Of 10 films with (001) faces, the aim was to identify one with an electron affinity of 3.4 eV, to within 0.2 eV. The electron affinity was obtained with PBEsol in VASP 6.6.1, candidate by candidate. Earlier calculations had provided the band gap for every candidate. These values are given in the following table.

```json
[
  {"candidate": "MgSe(001)", "crystal structure": "rock salt", "film": "13.6 Å", "band gap (eV)": 1.79},
  {"candidate": "C(001)", "crystal structure": "Ia-3", "film": "6.7 Å, H-capped", "band gap (eV)": 2.61},
  {"candidate": "HfTiO4(001)", "crystal structure": "P2_1", "film": "10.1 Å", "band gap (eV)": 2.64},
  {"candidate": "Li3Ag2Br5(001)", "crystal structure": "–", "film": "14 Å, Ag at the surface", "band gap (eV)": 1.00},
  {"candidate": "TeO2(001)", "crystal structure": "P4_12_12", "film": "7.4 Å", "band gap (eV)": 3.32},
  {"candidate": "SrZrO3(001)", "crystal structure": "Pnma", "film": "8.6 Å", "band gap (eV)": 3.55},
  {"candidate": "Cs3HF2(001)", "crystal structure": "Immm", "film": "6.4 Å", "band gap (eV)": 2.80},
  {"candidate": "Al2Ga2SiO8(001)", "crystal structure": "C2/m", "film": "7.4 Å", "band gap (eV)": 1.66},
  {"candidate": "TaNO(001)", "crystal structure": "P2_1/c", "film": "10.2 Å", "band gap (eV)": 1.76},
  {"candidate": "Sc3Ga2N5(001)", "crystal structure": "C2/m", "film": "9.8 Å", "band gap (eV)": 0.88}
]
```

In selecting candidates, I relied on the trend found earlier for films with (001) faces: those with a larger band gap mostly showed a smaller electron affinity.

1. For the first candidate, Al2Ga2SiO8(001), the calculation gave an electron affinity of 5.0 eV.
2. The value exceeded the target, and HfTiO4(001), whose band gap of 2.64 eV was larger, was calculated next. It gave 1.9 eV.
3. The value fell short of the target, and TaNO(001), whose band gap of 1.76 eV was smaller, was calculated next. It gave 5.2 eV.
4. The result was too high. A candidate with a larger band gap was therefore chosen, C(001) at 2.61 eV, and it gave 1.0 eV.
5. Since the result was too low, the next candidate was chosen with a smaller band gap. This was MgSe(001) (1.79 eV), which gave 3.5 eV.

The search therefore ended with this crystal, which came within the tolerance of the target.